Which of these 9 crystals of four elements has an effective electron mass of 0.635 mₑ, within 0.020 mₑ? We calculate the effective electron mass one candidate at a time, using LDA in CP2K. Before these calculations, the structures were relaxed with PBEsol. Earlier calculations give the band gap of each candidate:

\begin{tabular}{lrr}
\hline
candidate & structure & band gap (eV) \\
\hline
Ga5SbAs2P2 & Cm & 0.3 \\
ScAlCu2O4 & P-3m1 & 1.8 \\
RbYSn2O6 & I-42m & 1.2 \\
VInCd2O6 & C2/m & 1.1 \\
ScInB2O6 & R32 & 3.6 \\
CsHSO4 & P2\_1/c & 5.4 \\
Al2GaIn2P5 & R3m & 0.9 \\
Cs2Tl2I3Cl3 & R3m & 0.5 \\
CdHBrO & P6\_3mc & 1.4 \\
\hline
\end{tabular}

For crystals of four elements, earlier results show a trend: those with a larger band gap mostly have a larger effective electron mass. The search uses this.

CdHBrO is calculated first and gives 0.229 mₑ.

Too low, so we look for a larger band gap. ScInB2O6 has 3.6 eV. It gives 0.649 mₑ.

This is the crystal that was looked for. The search ends after two runs.